The aim of this search is to find the share of F replaced by H at which the mean nearest-neighbour distance of HfTeF2 (P4/mmm) reaches 2.236 Å, within 0.005 Å. Each run is a PBEsol calculation in GPAW 26.7.0. No run can be made at settings other than 0, 25, 50, 75 and 100 %.

The starting point is 50 %, and the result there is 2.176 Å.

The value so far is too low, but one run gives no direction. A second run at 25 % gives 2.201 Å.

The last step helped without going far enough, so the search goes on to 0 %. There the result is 2.234 Å.

That is close enough to the target of 2.236 Å, and the search stops after three runs.